Among 8 crystals that contain molybdenum, which has a formation energy of -0.17 eV/atom? We accept a deviation of 0.02 eV/atom. The formation energy comes from OFR2 calculations in VASP, one candidate at a time.

We already know the mean nearest-neighbour distances from earlier calculations. They are:

```
candidate            mean nearest-neighbour distance (Å)
MgMoN2 (P6_3/mmc)                                 2.1236
IrMo7 (Pm-3)                                      2.5593
HfMoSi (Ima2)                                     2.5964
NbMo2 (cubic Laves)                               2.7656
V2FeMo (Heusler)                                  2.5472
Mo2N (P-31m)                                      2.0650
Mo3P2C (R32)                                      2.3443
NbCrMo (Imma)                                     2.6422
```

For crystals that contain molybdenum, earlier results show that a larger mean nearest-neighbour distance mostly goes with a higher formation energy. This guides the choice.

1. The first candidate is NbMo2. Its formation energy comes out as 0.10 eV/atom.
2. The result exceeds the target, so a smaller mean nearest-neighbour distance is needed. HfMoSi has 2.5964 Å and gives -0.54 eV/atom.
3. The last two results, joined by a straight line, point to a mean nearest-neighbour distance of about 2.6942 Å. Nearest among the remaining crystals is NbCrMo, with 2.6422 Å. Its result is 0.08 eV/atom.

This search found nothing. The target was -0.17 eV/atom. Read with the search rule, the results so far put the mean nearest-neighbour distance of the wanted crystal between 2.5964 Å and 2.6422 Å. No remaining candidate has a mean nearest-neighbour distance in that range. The nearest result was 0.08 eV/atom, for NbCrMo.